# Locating the strain along [100] under uniaxial stress at which ZnCd3Se4 (Pm) reaches a set mean nearest-neighbour distance

For ZnCd3Se4 (Pm), we look for the strain along [100] under uniaxial stress at which the mean nearest-neighbour distance equals 2.5490 Å to within 0.0004 Å. Each run uses PBEsol in VASP. Runs are possible only at 0, +0.8, +1.6 and +2.4 %, so the answer is limited to these settings.

The first run, at 0 %, gives 2.5408 Å. So far the result is too low. It is known that stretching a crystal usually moves its atoms apart. This points to +1.6 % as the next setting, which yields 2.5462 Å. The straight line through the last two results meets the target at roughly +2.43 %. Running at the nearest setting, +2.4 %, gives 2.5488 Å. With this, the target is met and the search is complete.